Which of 9 point defects in crystals that contain titanium has a defect formation energy of 3.3 eV, to within 0.3 eV? To answer this, the defect formation energy is calculated for one candidate at a time, with PBE in VASP. Earlier calculations give the outward shift of the neighbours for every candidate, as set out in the following table.

| candidate | crystal structure | defect | mean outward shift of neighbours (Å) |
|---|---|---|---|
| TiWC2 | R-3m | W vacancy, cell of 27 atoms | 0.021 |
| TiMoN2 | P-6m2 | Ti-on-Mo antisite, cell of 36 atoms | 0.000 |
| TiIrO4 | Cmmm | Ti vacancy, cell of 23 atoms | 0.161 |
| Zr3Ti2C5 | C2/m | Zr vacancy (site 1 of 2), cell of 29 atoms | 0.078 |
| Mg2TiGeO6 | R3 | O vacancy (site 1 of 2), cell of 39 atoms | 0.059 |
| Zr2HfTiO8 | Pm | Zr vacancy (site 1 of 2), cell of 23 atoms | 0.147 |
| TiAl3Ni2 | P-3m1 | Al-on-Ni antisite, cell of 24 atoms | 0.060 |
| Ti2SiGe | Pmmm | Ti vacancy (site 2 of 2), cell of 31 atoms | -0.031 |
| TiBeB | P-6m2 | Ti-on-Be antisite, cell of 24 atoms | 0.100 |

Since earlier results for point defects in crystals that contain titanium show the defect formation energy mostly to be higher when the outward shift of the neighbours is larger, the candidates are chosen with this in mind.

First, the Al-on-Ni antisite in TiAl3Ni2 is calculated, giving 0.6 eV. Since the value falls short of the target, the next candidate should have a larger outward shift of the neighbours. This is the Ti-on-Be antisite in TiBeB, at 0.100 Å, which yields 3.2 eV. This crystal is therefore the one we were looking for, and no further candidates need checking.